Using PBEsol in GPAW 26.7.0, we calculate the mean nearest-neighbour distance of Si2GeO6 (C222) at several values of the biaxial strain in the (100) plane until it reaches 1.6400 Å, within 0.0005 Å. Calculations are available only at -1.2, 0, +1.2 and +2.4 %, so the answer has to be chosen from among these settings.

The search opens with a run at +1.2 %, which gives 1.6433 Å.

We know that stretching a crystal usually moves its atoms apart. With the value so far too high, this tells us to continue with 0 %, and that run yields 1.6400 Å.

This meets the target of 1.6400 Å within the tolerance, which ends the search.